Screening of films with (001) faces that contain oxygen for a target minimum direct gap

Which of 11 films with (001) faces that contain oxygen has a minimum direct gap of 3.0 eV, within 0.1 eV, is examined here with r2SCAN in VASP, the minimum direct gap being calculated for one candidate at a time. Values of the mean nearest-neighbour distance are available from earlier calculations for all candidates and are collected in the table below.

```
candidate	crystal structure	film	mean nearest-neighbour distance (Å)
SrWO4(001)	I4_1/a	8.9 Å	1.92
ZrTiO4(001)	P2_1	15.4 Å	1.98
Al2Ge2O7(001)	C2/c	4.6 Å	1.69
LaLuO3(001)	P2_1/m	13.3 Å	2.23
SiO2(001)	P4_12_12	8.9 Å	1.58
CsClO4(001)	F-43m	8.1 Å	1.75
Sb2O3(001)	Pccn	10.8 Å	2.00
TaInO4(001)	P2/c	7.8 Å	1.94
GeSnO4(001)	I4_1/a	5.4 Å	1.83
Ag4WO4(001)	I4/mmm	7.3 Å	2.11
MgTi2O5(001)	Cmcm	10.0 Å	1.84
```

Among films with (001) faces that contain oxygen, a larger mean nearest-neighbour distance has been found in earlier results to go mostly with a smaller minimum direct gap, and the selection was guided accordingly.

A value of 4.8 eV is found for the first candidate, SrWO4(001).

To lower the result, a crystal with a larger mean nearest-neighbour distance is selected: Ag4WO4(001) (2.11 Å). Its calculation yields 0.2 eV.

The result lies below the target. Accordingly, TaInO4(001), whose mean nearest-neighbour distance of 1.94 Å is smaller, is calculated next and gives 3.2 eV.

A straight-line estimate through the latest two results gives a mean nearest-neighbour distance of about 1.95 Å. Of the candidates not yet calculated, ZrTiO4(001) lies nearest, at 1.98 Å, and yields 3.0 eV.

The search ends with ZrTiO4(001), whose value of 3.0 eV satisfies the target, after four runs.